The 15 candidates are crystals of three elements, and the aim is a density of 4.9 g/cm³ within 0.3 g/cm³. Calculations use r2SCAN+rVV10 in VASP, one candidate per run.

The mean atomic mass of each candidate is already known and is listed below.

| candidate | mean atomic mass (u) |
|---|---|
| Hf2Te3Se (P3m1) | 136.46 |
| Ga2Sn2Te5 (P-3m1) | 112.76 |
| GeSnO4 (P-3m1) | 42.56 |
| In3Au4Sn (Pmm2) | 156.38 |
| HfAlNi2 (Heusler) | 80.71 |
| Be4SeS3 (P-43m) | 26.40 |
| GeSiC2 (P-6m2) | 31.18 |
| SiSnTe (P4/nmm) | 91.46 |
| ZrNi4Sn (F-43m) | 74.12 |
| HgCdSe2 (P-4m2) | 117.74 |
| GePb3Se4 (Pm) | 126.26 |
| NaMgAs (P4/nmm) | 40.74 |
| NbInF8 (Amm2) | 35.97 |
| BiClO (P4/nmm) | 86.81 |
| CoRuSi (Pm) | 62.70 |

Previous results for crystals of three elements indicate that a higher mean atomic mass mostly comes with a higher density. Candidates were chosen with this in mind.

First candidate: GePb3Se4. Result: 7.0 g/cm³. Since the last value exceeds the target, a candidate with a lower mean atomic mass is chosen. SiSnTe (91.46 u) gives 6.1 g/cm³. Linear estimate: a mean atomic mass of about 45.06 u. Nearest remaining candidate: GeSnO4, at 42.56 u. Result: 5.9 g/cm³. Too high. Next comes Be4SeS3, whose mean atomic mass is lower (26.40 u). Result: 2.9 g/cm³. From a straight line through the two latest results, a mean atomic mass of about 37.17 u is expected to meet the target. NbInF8, with 35.97 u, is nearest among the remaining ones. Result: 5.0 g/cm³. With this, a crystal matching the target of 4.9 g/cm³ is identified. The search ends here.